At which biaxial strain in the (0001) plane does the mean nearest-neighbour distance of In2AsP (R3m) come to 2.5642 Å, within 0.0020 Å? We answer this with PBE+D3(BJ) runs in CP2K 2026.2. The only settings we can calculate are -2.4, -1.2, 0, +1.2 and +2.4 %.

At 0 % the calculation returns 2.5855 Å.

We know that stretching a crystal usually moves its atoms apart. With the value too high, the next setting is −2.4 %, and it returns 2.5635 Å.

The result falls within the tolerance, and the search ends.